**Finding the pressure that gives H3CF (P2_1/c) a wanted minimum direct gap**

The task: find the pressure at which H3CF (P2_1/c) has a minimum direct gap of 9.678 eV, to within 0.007 eV. Each run is a TASK calculation in VASP. The structures themselves were relaxed with HSE06+D3, not with the method used for the values. The choice is limited to 0, 0.5, 1 and 1.5 GPa, the only settings at which runs can be made.

A first run at 0.5 GPa gives 9.774 eV. The value is too high. With only one run we cannot yet tell which direction lowers it, so a second run follows at 1.5 GPa: 9.681 eV. That is close enough to the target of 9.678 eV, and we are done after two runs.